Goal: an ionisation energy of 4.3 eV (tolerance 0.1 eV) among 13 films with (11-20) faces. Method: PBE+D3(BJ) in SIESTA, one candidate per run. I start from the band gap of the candidates, which earlier calculations have already determined. The values are listed below.

```
candidate,crystal structure,film,band gap (eV)
Li3As(11-20),P6/mmm,9.0 Å,1.15
In2AsP(11-20),R3m,4.3 Å,1.70
Ba2SO(11-20),R-3m,6.2 Å,1.55
Cd2SeS(11-20),P3m1,8.6 Å,1.87
ZnHgSeS(11-20),P3m1,4.1 Å,2.38
ZnCdO2(11-20),R3m,10.1 Å,0.79
Al2PN(11-20),R3m,6.9 Å,1.44
ZnSe(11-20),wurtzite,11.9 Å,2.09
MgCdSeS(11-20),P3m1,16.7 Å,2.16
HgCdTe2(11-20),R3m,4.6 Å,1.87
Ag2BrCl(11-20),R-3m,5.9 Å,0.90
MgSnN2(11-20),R3m,3.4 Å,1.20
AlInBiSb(11-20),R3m,9.2 Å,0.67
```

I guide the choice by a trend seen in earlier results for films with (11-20) faces: those with a larger band gap mostly have a higher ionisation energy.

My first calculation was for MgSnN2(11-20). It gave 5.3 eV.

Since the value exceeds the target, I took AlInBiSb(11-20), whose band gap is smaller at 0.67 eV. The result was 4.3 eV.

That matches the target of 4.3 eV within the tolerance, so this is the crystal I was after.